Among crystals of the Cu3Au type, a crystal with the wanted longitudinal speed of sound

The task is to find, among 11 crystals of the Cu3Au type, a crystal whose longitudinal speed of sound lies within 0.070 km/s of 4.410 km/s. Candidates are calculated one after the other with rev-vdW-DF2 in CP2K 2026.2. For each candidate, the mean nearest-neighbour distance is already known from earlier calculations and is given below.

| candidate | mean nearest-neighbour distance (Å) |
|---|---|
| ZrPd3 | 2.833 |
| Pd3Pb | 2.909 |
| GaIr3 | 2.733 |
| Al3Rh | 2.737 |
| Ag3Pt | 2.884 |
| LaIn3 | 3.382 |
| Ag3Au | 2.910 |
| LaSn3 | 3.448 |
| AgPt3 | 2.817 |
| InIr3 | 2.810 |
| Pd3Sn | 2.864 |

Since earlier results for crystals of the Cu3Au type show that those with a larger mean nearest-neighbour distance mostly have a lower longitudinal speed of sound, the mean nearest-neighbour distance of each candidate offered a guide to where its longitudinal speed of sound would lie. The search starts with Al3Rh, which gives a longitudinal speed of sound of 6.056 km/s. The result lies above the target. The next candidate therefore has a larger mean nearest-neighbour distance: LaIn3, at 3.382 Å, which gives 3.510 km/s. This is below the target, and Ag3Au is chosen next for its smaller mean nearest-neighbour distance of 2.910 Å. It yields 3.564 km/s. With the value too low, a candidate with a smaller mean nearest-neighbour distance follows. AgPt3, whose mean nearest-neighbour distance is 2.817 Å, gives 4.134 km/s. The last two results, joined by a straight line, point to a mean nearest-neighbour distance of about 2.772 Å. Running InIr3 (2.810 Å), the nearest remaining, gives 4.539 km/s. Taken together, the results so far and the rule that guided the search place the mean nearest-neighbour distance of the wanted crystal between 2.810 Å and 2.817 Å. None of the candidates still untried falls within that interval, so the search ends here after five runs. The closest result was that of InIr3, at 4.539 km/s.